One at a time, 14 crystals that contain oxygen are calculated with mBJ in VASP until one has a minimum direct gap of 3.62 eV, within 0.20 eV. All structures had first been relaxed, using r2SCAN.

The table lists the known mean atomic mass of every candidate.

| candidate | structure | mean atomic mass (u) |
|---|---|---|
| PbTiO3 | cubic perovskite | 60.6 |
| BiVO4 | Cmmm | 54.0 |
| CaHgSO | P6_3mc | 72.2 |
| KPH2SeO3 | Cm | 24.9 |
| BaTiO3 | Amm2 | 46.6 |
| AlHO2 | Pmn2_1 | 15.0 |
| ZrSnPb2O6 | Pmm2 | 72.0 |
| NbAlPb2O6 | Amm2 | 63.0 |
| ZrTiGe2O6 | P4mm | 38.0 |
| MgSiO3 | P2_1/c | 20.1 |
| KTaO3 | cubic perovskite | 53.6 |
| Sr3Ta2O8 | R-3m | 57.9 |
| SrZr2PbO6 | Cmmm | 57.3 |
| Ca2NbBiO6 | I4/m | 47.8 |

Among crystals that contain oxygen, a higher mean atomic mass mostly goes with lower values of minimum direct gap, according to earlier results. The search uses this. Calculated first, PbTiO3 gives 2.15 eV. The value is too low, so BaTiO3 is tried next for its lower mean atomic mass of 46.6 u. It gives 3.62 eV. The search therefore ends here with the crystal sought.